Exercise: which of 13 crystals that contain aluminium has a reflectance at 589 nm of 14 %, within 2 %? The reflectance at 589 nm is calculated with PBEsol in VASP, one candidate at a time. Earlier calculations give the band gap of each candidate. They are listed below.

```
candidate                  band gap (eV)
LaScAl2O6 (P-3m1)                   3.54
TiAlNi6 (Pmm2)                      0.00
AlGaCu2Se4 (I-4)                    0.52
Al7InP8 (P-3m1)                     0.00
AlAg2BS4 (I-4)                      2.02
Al3B3SbP2N3 (P31m)                  0.51
Mn4Al5Co (P4/mmm)                   0.00
Al7InAs8 (P-3m1)                    0.00
AlAgS2 (Amm2)                       0.00
Al2Ga3InSb3As3 (P1)                 0.00
Lu3AlN (Pm-3m)                      0.00
Al7InN8 (P-3m1)                     3.68
LaAlO3 (cubic perovskite)           3.43
```

Among crystals that contain aluminium, a larger band gap mostly goes with a lower reflectance at 589 nm. This is known from earlier results, and it guides our choice.

1. Start with AlAg2BS4. Its reflectance at 589 nm is 25 %.
2. The value is above the target. The next candidate should have a larger band gap. We take LaAlO3, whose band gap is 3.43 eV. The result is 15 %.

The search ends here, since this crystal is the one we looked for.